Screening crystals that contain aluminium by formation energy

Which of 11 crystals that contain aluminium has a formation energy of -0.5081 eV/atom, within 0.1000 eV/atom? We calculated the formation energy for one candidate at a time with PBE in Quantum ESPRESSO 7.5.

Previous calculations provide the mean nearest-neighbour distance for every candidate, listed below.

```
candidate,mean nearest-neighbour distance (Å)
Al6AsN5 (Cm),1.95
LuAlO3 (I4/mcm),1.95
AlCo2Ni (P-6m2),2.48
LuYAl2O6 (P4/mmm),2.00
YSc2AlN4 (C2/m),2.21
AlGaO3 (R3c),1.90
YAlO3 (P3m1),1.96
AlGaIn2O4 (P312),2.05
Al2Cu (I4/mcm),2.54
Al4As3P (P3m1),2.44
Al5InP6 (Cm),2.39
```

The choice is guided by earlier results for crystals that contain aluminium: in these, a larger mean nearest-neighbour distance usually comes with a higher formation energy.

For Al6AsN5, the first candidate, the formation energy is -0.9821 eV/atom.

Since the value falls short, we chose AlGaIn2O4, with a larger mean nearest-neighbour distance of 2.05 Å, and obtained -1.7518 eV/atom.

With AlGaIn2O4 the result drifted away from the target, against expectation from the mean nearest-neighbour distance. So the mean nearest-neighbour distance is not all that counts, and we went on. Since the value falls short, we chose Al5InP6, with a larger mean nearest-neighbour distance of 2.39 Å, and obtained -0.5579 eV/atom.

This meets the target of -0.5081 eV/atom, so it is the crystal in question.